Among 8 crystals of space group Fmm2 that contain tin, one with a shear modulus of 29.8 GPa, within 0.3 GPa, is wanted. Calculations with PET-OMAD-S in UPET treat one candidate at a time. The mean nearest-neighbour distance of each candidate has been calculated before. The table that follows reports these results.

| candidate | mean nearest-neighbour distance (Å) |
|---|---|
| Si3Sn | 2.417 |
| CuAg11Sn4 | 2.874 |
| SiGe2Sn2Pb3 | 2.680 |
| Si2Ge2Sn3Pb | 2.558 |
| Ge3Sn | 2.514 |
| Si3Ge2Sn2Pb | 2.483 |
| Si2GeSn | 2.443 |
| Si2Ge4SnPb | 2.499 |

Among crystals of space group Fmm2 that contain tin, a larger mean nearest-neighbour distance has in earlier results mostly gone together with a lower shear modulus. The search draws on this tendency. For Si2Ge2Sn3Pb, the first candidate, the calculation yields 20.4 GPa. The next candidate, Si3Sn, has a smaller mean nearest-neighbour distance of 2.417 Å, since the last result was too low. It gives 29.7 GPa. This lies within the tolerance. This crystal is the one that was sought.